We seek, among 14 crystals that contain niobium, one with an elastic constant C11 of 283.97 GPa (tolerance 10.00 GPa). Candidates are calculated one by one with PET-OMat-S in UPET. We begin with the volume per atom of each candidate, known from earlier calculations.

| candidate | structure | volume per atom (Å³) |
|---|---|---|
| Nb2Fe8WMo | P3m1 | 12.5 |
| NbNiSi | half-Heusler | 15.2 |
| Li3NbO4 | I-42m | 11.8 |
| TaNbCN | P4/mmm | 11.1 |
| Ti4NbCrN6 | P-3m1 | 9.7 |
| CsNaNbSe2 | P3m1 | 29.5 |
| NbAlWC | P-3m1 | 14.2 |
| ScNbGe4 | I422 | 19.3 |
| TiNb2CN2 | P-6m2 | 10.9 |
| Nb2AlC | P6_3/mmc | 14.8 |
| YNbFe4 | F-43m | 14.5 |
| TiNbAl2 | P4/mmm | 16.6 |
| TaNb3Mo2C3 | P3m1 | 13.7 |
| TaNb3 | P4/mmm | 18.3 |

Earlier results suggest that, for crystals that contain niobium, a larger volume per atom usually comes with a lower elastic constant C11, so we choose accordingly.

1. First, NbNiSi: 256.33 GPa.
2. Since the value falls short of the target, we choose a smaller volume per atom: NbAlWC (14.2 Å³), which gives 303.98 GPa.
3. The result is too high, so a crystal with a larger volume per atom comes next: Nb2AlC, with a volume per atom of 14.8 Å³. It gives 279.04 GPa.

We have found the crystal matching 283.97 GPa, after three runs.